## Screening crystals of space group P6_3mc by maximum zone-centre phonon frequency without LO shift

Our goal is a maximum zone-centre phonon frequency without LO shift of 333.83 cm⁻¹, within 20.00 cm⁻¹, among 11 crystals of space group P6_3mc. We run PBEsol in SIESTA 5.4.2 on one candidate at a time. We start from the volume per atom of each candidate, which earlier calculations provide. The table shows the values.

| candidate | volume per atom (Å³) |
|---|---|
| KSnP | 29.2 |
| KZnSb | 33.8 |
| TiSiC2 | 11.7 |
| SnC | 16.3 |
| ZnHgSe2 | 26.4 |
| LiZnSb | 19.8 |
| MgZnSe2 | 24.8 |
| HfSiC2 | 13.1 |
| LiCuSb | 17.5 |
| ZnPbSe2 | 29.7 |
| WC | 12.5 |

For crystals of space group P6_3mc, earlier results suggest that the volume per atom and the maximum zone-centre phonon frequency without LO shift move in opposite directions: a larger volume per atom mostly means a lower maximum zone-centre phonon frequency without LO shift. The choice of candidate follows this rule.

The search begins with SnC. Its maximum zone-centre phonon frequency without LO shift is 643.01 cm⁻¹. Too high. We pick ZnHgSe2, whose volume per atom is larger at 26.4 Å³, and obtain 224.65 cm⁻¹. Fitting a straight line to the last two results gives a volume per atom of about 23.8 Å³. The best match left is MgZnSe2 (24.8 Å³), which comes out at 327.98 cm⁻¹. This is the crystal we were looking for, so the search stops here.